Calculations with PBEsol in VASP were used to determine at which biaxial strain in the (0001) plane the volume per atom of TaCo3 (R-3m) comes to 11.523 Å³, within 0.030 Å³. Runs are available at -1.2, 0, +1.2 and +2.4 % and at no other settings, which means the setting in question can only be one of these.

Starting at +1.2 %, the calculation gives 11.716 Å³.

It is known that stretching a crystal usually gives it more volume. With the current value too high, this pointed the search toward 0 %, and the run there gave 11.529 Å³. Since the value is within the tolerance, the search ends at this run, having used two runs in total.